Which of the crystals of space group P-3m1 came closest to the wanted formation energy

Which of 9 crystals of space group P-3m1 had a formation energy of −1.3689 eV/atom, within 0.0600 eV/atom? To find out, we calculated the formation energy of one candidate at a time, using SevenNet-l3i5 in SevenNet.

To guide the search, we used the mean atomic mass, which was already known for all candidates. The table below gives it.

```
candidate   mean atomic mass (u)
MnCo9Pt2                   81.29
Ti7CrN8                    31.20
HgSnPb4Te6                159.47
ZrTiN2                     41.78
Ni2Pt                     104.16
HfNb2C3                    66.72
Cs4NbPtF12                 58.20
Al2Ni9Ge                   54.57
Ir2Si3                     93.74
```

We used a trend seen in earlier results for crystals of space group P-3m1: those with a higher mean atomic mass mostly had a higher formation energy. This guided which candidate we picked.

As the first candidate we took Al2Ni9Ge. The result was −0.4057 eV/atom.

Too high. We moved to a crystal with a lower mean atomic mass and chose Ti7CrN8, at 31.20 u. Its result was −1.4099 eV/atom.

The value lay within the tolerance, so this crystal was the one, and the search was complete after two runs.